**Worked example: searching crystals that contain indium for a given band gap**

Suppose a band gap of 0.712 eV is required, within 0.100 eV. Which of 16 crystals that contain indium provides it? We calculate candidates one at a time, using Quantum ESPRESSO 7.5 with WC. Earlier calculations give the following values of mean nearest-neighbour distance for the candidates.

```
candidate   structure  mean nearest-neighbour distance (Å)
KGaIn2          F-43m                                3.213
LuIn3      Cu3Au type                                3.204
InAgI2         I4/mcm                                3.003
InO            I4/mmm                                2.191
NaIn2          P6/mmm                                3.089
La2AlInO6         R-3                                2.032
GaInP2           P3m1                                2.420
Ga3InN4         P-43m                                1.986
InP          wurtzite                                2.548
AlInAs2         P-4m2                                2.507
AlInBiP          P3m1                                2.512
ScInAg2       Heusler                                2.895
AlIn3P4         P-43m                                2.445
InN          wurtzite                                2.156
InHO2            Pa-3                                1.456
AlInO3            R-3                                1.940
```

For crystals that contain indium, a larger mean nearest-neighbour distance mostly goes with a smaller band gap, as earlier results show. We use this to choose.

We begin with NaIn2 and obtain 0.000 eV.

To bring the value up, the next candidate has a smaller mean nearest-neighbour distance: ScInAg2 (2.895 Å). It returns 0.000 eV.

As the value falls short of the target, the next candidate should have a smaller mean nearest-neighbour distance. This is InP, at 2.548 Å, which gives 0.556 eV.

A straight line through the last two results puts the target at a mean nearest-neighbour distance of about 2.451 Å. Of the remaining candidates, AlIn3P4 (2.445 Å) comes nearest and gives 1.122 eV.

To bring the value down, AlInBiP is calculated (mean nearest-neighbour distance 2.512 Å, larger): 0.000 eV.

Too low, then. Next is AlInAs2, whose mean nearest-neighbour distance of 2.507 Å is smaller, and it yields 0.667 eV.

This is the crystal we were looking for, so the search ends.